Target: a uniaxial stress of -2.0 GPa (tolerance 0.4 GPa) for KSi2BO6 (P2_12_12_1), to be reached by adjusting the strain along [001] under uniaxial stress. Method r2SCAN, code unnamed. No settings other than -3, -1.5, +1.5 and +3 % can be run.

Starting at +3 % gives 4.5 GPa. Value too high. The correction follows from the fact that more stretching needs more tensile stress, so +1.5 % is run next and gives 2.2 GPa. From the last two runs, a linear estimate gives roughly -1.2 %. The closest setting that can be used is -1.5 %. It yields -2.2 GPa. This is within the tolerance, and the search ends after three runs.